Which of 13 films that contain aluminium has an ionisation energy of 6.05 eV, within 0.05 eV? We answer this by calculating candidates one by one with LDA in CP2K. All structures were first relaxed with PBE and then used as they were. Earlier calculations provide the band gap of each candidate, and we list these values here.

```
candidate             crystal structure                    film  band gap (eV)
Al2O3(001)                         C2/m                   5.5 Å          2.845
AlGaIn2N4(11-20)                   P3m1                   6.7 Å          0.953
Al3In3Sb2AsP3(10-10)               P31m                  18.9 Å          0.354
AlGa2Sb2As(010)                       –  9 Å, As at the surface          0.725
InAlSb2(11-20)                     P3m1                   6.8 Å          0.517
AlIn2AsP2(11-20)                   P3m1                   6.2 Å          0.634
Al3Ga2As5(11-20)                    R3m                   8.1 Å          1.091
Al2Ga3Sb3As2(11-20)                 R3m                   4.3 Å          1.276
Al4TeSeC2(11-20)                      –  7 Å, Se at the surface          0.868
AlInCu2O4(11-20)                  P-3m1                   7.8 Å          0.213
Al4TeC2S(11-20)                       –   7 Å, S at the surface          1.005
Al2GaInN4(11-20)                   P3m1                   4.9 Å          0.888
AlGaPN(11-20)                      P3m1                   3.5 Å          2.310
```

Earlier results for films that contain aluminium show that those with a larger band gap mostly have a higher ionisation energy. This guides the choice of the next candidate.

A first calculation for Al3Ga2As5(11-20) yields an ionisation energy of 5.26 eV. That falls short, so a crystal with a larger band gap is next. For AlGaPN(11-20), with a band gap of 2.310 eV, we find 5.68 eV. The result is too low. Following the rule of thumb, we pick Al2O3(001), which has a larger band gap of 2.845 eV, and obtain 6.87 eV. Here the search comes to an end without success. According to the guiding rule and the values computed so far, the wanted crystal should have a band gap from 2.310 eV to 2.845 eV, but no untried candidate lies in that range. The nearest result was that of AlGaPN(11-20), 5.68 eV.